## Matching a required density within a set of crystals that contain ruthenium

From 9 crystals that contain ruthenium, a crystal is to be identified whose density is 5.24 g/cm³, within 0.30 g/cm³. The density is obtained one candidate at a time from LAK calculations in VASP 6.6.1. The following table gives the mean atomic mass of all candidates, as known beforehand.

```
candidate,structure,mean atomic mass (u)
CoRuSiGe,P4mm,65
CoPtRuSi6,Imm2,58
NiRu,CsCl type,80
TaRu,CsCl type,141
NiRuSi4,P4/mmm,45
AlRu,CsCl type,64
Ba2LaRuO6,P-1,61
NiRu,R-3m,80
NiIrRu2,P2/m,113
```

The choice is guided by earlier results for crystals that contain ruthenium: where the mean atomic mass is higher, the density is mostly higher as well. For CoPtRuSi6, the first candidate, the calculation gives 6.74 g/cm³. To lower the result, the search moves to a lower mean atomic mass: NiRuSi4, with 45 u, gives 5.32 g/cm³. This crystal is therefore the one sought, and the search ends.